There are 13 crystals that contain gallium to choose from, and the one wanted has a band gap of 1.50 eV, to within 0.10 eV. Its band gap is found by calculations with HSE06@PBE in GPAW, done for one candidate after another. A separate method, PBEsol, was used to relax the crystal structures before these calculations were made. The table below lists the known mean atomic mass for each of the candidates.

| candidate | mean atomic mass (u) |
|---|---|
| Al3Ga2Sb5 (C2) | 82.9 |
| Al2Ga3P5 (Imm2) | 41.8 |
| AlGa4N5 (I-4) | 37.6 |
| AlGa3AsP3 (Cm) | 50.5 |
| Ga2CdSe4 (Aem2) | 81.1 |
| Al6GaBP8 (F-43m) | 30.6 |
| Al2Ga3InN6 (R3) | 38.5 |
| LiGaTeS (R3m) | 59.1 |
| Al7GaN8 (Pm) | 23.2 |
| GaAgTeSe (Cc) | 96.0 |
| LuAl2GaO6 (C2/m) | 39.5 |
| ZnAlGaO4 (R3m) | 32.3 |
| LiGaO2 (P4/mmm) | 27.2 |

Among crystals that contain gallium, the band gap has mostly been found to decrease as the mean atomic mass becomes higher in earlier results, so this helped decide which candidate to try next.

The first candidate is Al6GaBP8, and its band gap comes out as 1.89 eV. This is too high, so the next candidate has a higher mean atomic mass: AlGa4N5, with 37.6 u. It gives 3.51 eV. The result for AlGa4N5 moved away from the target, against the rule of thumb, so the mean atomic mass is not all that counts. The search goes on from here. Since the result is above the target, a crystal with a higher mean atomic mass is chosen next. This is Ga2CdSe4, whose mean atomic mass is 81.1 u, and it gives 1.79 eV. The last two results give a straight line. The target lies at a mean atomic mass of about 88.4 u. Of the candidates left, Al3Ga2Sb5 is closest (82.9 u). It gives 1.45 eV. This is within the tolerance of the target, so this crystal is the one that was looked for.